Screening films that contain tungsten by maximum atomic spin moment

Among 10 films that contain tungsten, find one with a maximum atomic spin moment of 2.55 μB to within 0.08 μB. Each candidate needs its own PBE calculation in Quantum ESPRESSO.

From earlier calculations we have the density of states near the Fermi level of all candidates. The table lists them.

```
candidate,crystal structure,film,DOS within 0.2 eV of the Fermi level (states/eV per atom)
Fe3Co5W2(010),–,"10 Å, W at the surface",1.20
MnReW2(010),–,"9 Å, Mn at the surface",0.97
VWO4(100),Cmmm,13.3 Å,0.39
VWMoSi2Ge(100),–,"8 Å, V at the surface",0.78
TiWO4(100),Imm2,6.0 Å,0.37
Co3W(111),Cu3Au type,8.3 Å,1.05
Ta3V2W5(100),–,"8 Å, V at the surface",1.16
FeW3(111),–,"7 Å, Fe at the surface",0.93
FeWMo(001),–,"13 Å, W at the surface",0.86
TaVWSi6(001),–,"13 Å, V at the surface",0.59
```

In films that contain tungsten, density of states near the Fermi level and maximum atomic spin moment mostly move together. Those with a higher density of states near the Fermi level tend to have a larger maximum atomic spin moment. We choose with this in mind. We begin with MnReW2(010). It gives 2.99 μB. This is above the target. Next comes VWMoSi2Ge(100), whose density of states near the Fermi level is lower: 0.78 states/eV per atom. It gives 0.93 μB. A straight line through the last two results puts the target at a density of states near the Fermi level of about 0.93 states/eV per atom. Of the candidates left, FeW3(111) comes nearest, at 0.93 states/eV per atom, and it gave 2.40 μB. After three runs, the search stops without finding the crystal. The results and the guiding rule point to a density of states near the Fermi level between 0.93 states/eV per atom and 0.97 states/eV per atom. No candidate left untried lies in that interval. The nearest was FeW3(111), with 2.40 μB.